The target is a mean nearest-neighbour distance of 2.431 Å for HfZnP2 (R3m), with a tolerance of 0.002 Å. The pressure is varied between runs, each calculated with PBE in GPAW. At settings other than 0, 1, 2 and 4 GPa, no runs could be done.

The calculation at 4 GPa serves as a starting point and gives 2.396 Å. It is known that pressure usually brings the atoms closer together. With the current value too low, the search therefore moves to 1 GPa, where the result is 2.431 Å. This result is close enough to the target of 2.431 Å, so the search stops here, after two runs in total.